The question is which of 12 crystals of space group I-42m has an elastic constant C13 of 37 GPa, to within 2 GPa. Candidates are calculated one after the other with MACE-MPA-0 in MACE 0.3.16. For each candidate, earlier calculations provide the mean nearest-neighbour distance. They are summarised below.

```
candidate   mean nearest-neighbour distance (Å)
Mg2ScCuS4                                 2.402
Al4GeSb2Te                                2.569
ZrNb2GeO8                                 1.948
Al4As3P                                   2.420
In4SbP3                                   2.619
Mg2AlCuTe4                                2.687
BeCdPb2As4                                2.445
Al4AsP3                                   2.389
ZrZnCu2Se4                                2.474
Zr2HfTiSe8                                2.599
Li2MnSnS4                                 2.424
ScGaCu2S4                                 2.344
```

Among crystals of space group I-42m, a larger mean nearest-neighbour distance mostly goes with a smaller value of the elastic constant C13, according to earlier results. The search uses this relation.

1. For the first candidate, Zr2HfTiSe8, the elastic constant C13 is 44 GPa.
2. Too high a value calls for a larger mean nearest-neighbour distance. The candidate Mg2AlCuTe4, with 2.687 Å, is calculated next and gives 38 GPa.

This crystal meets the target of 37 GPa within the tolerance. Two runs were needed in total.